The question now is at which biaxial strain in the (0001) plane the volume per atom of Ni3Pd3Si2Ge (P-6) reaches 12.654 Å³, to within 0.010 Å³. I answer it with WC calculations in GPAW. My calculations are limited to the following settings: -3, -2, -1 and 0 %.

The first run, at 0 %, gives 12.714 Å³. Since the value is too high and stretching a crystal usually gives it more volume, I shift to -2 %. The result there is 12.572 Å³. From a straight line through the two latest points I estimate about -0.8 %. So I run at -1 %, the nearest setting available, and find 12.649 Å³. This is close enough to the target of 12.654 Å³, and the search ends after three runs.

Here I summarise all of the runs above, keeping the order in which I made them.

```
strain (%),volume per atom (Å³)
0,12.714
-2,12.572
-1,12.649
```